# Identifying a crystal with a target bulk modulus among crystals that contain phosphorus

We sought, among 14 crystals that contain phosphorus, a crystal with a bulk modulus of 107.9 GPa to within 4.0 GPa. Candidates were calculated one after another with PET-OMat-S using UPET 0.3.1.

The volume per atom of each candidate, known from earlier calculations, is listed in the following table.

```
candidate          volume per atom (Å³)
Y4PN3 (Pm-3m)                     16.98
Ga3In4AsP6 (R3m)                  24.47
GaP (R-3m)                        21.07
AlGaIn4As3P3 (Cm)                 25.98
LaEuVPO8 (I-4m2)                  14.60
Cu3SbP (Pmm2)                     17.16
Al4As3P (Pm-3m)                   18.05
Nb3VP4 (Pmm2)                     15.55
ZnAlPS (R3m)                      20.53
CeFeIrP2 (I-4m2)                  15.52
Al6As4PN (Pmm2)                   20.39
InBSbP (R3m)                      22.29
Al3PN2 (Imm2)                     13.33
Co5NiP3 (Amm2)                    10.74
```

Earlier results for crystals that contain phosphorus show that those with a larger volume per atom mostly have a lower bulk modulus. This trend was used to guide the choice among the candidates.

1. We began with ZnAlPS, for which the bulk modulus is 73.9 GPa.
2. As the result falls short of the target, we turned to a crystal with a smaller volume per atom, namely Cu3SbP (17.16 Å³), which yields 77.4 GPa.
3. With the value below the target, the search moved to LaEuVPO8, a crystal with a smaller volume per atom (14.60 Å³), which gives 96.0 GPa.
4. A straight line through the two most recent results meets the target at a volume per atom near 12.96 Å³. The nearest remaining candidate, Al3PN2 with 13.33 Å³, gives 137.1 GPa.

The search concluded without a match. On the basis of the results obtained and the rule that guided the selection, the desired crystal should have a volume per atom between 13.33 Å³ and 14.60 Å³, but none of the untried candidates falls within this interval. The closest result was that of LaEuVPO8, at 96.0 GPa.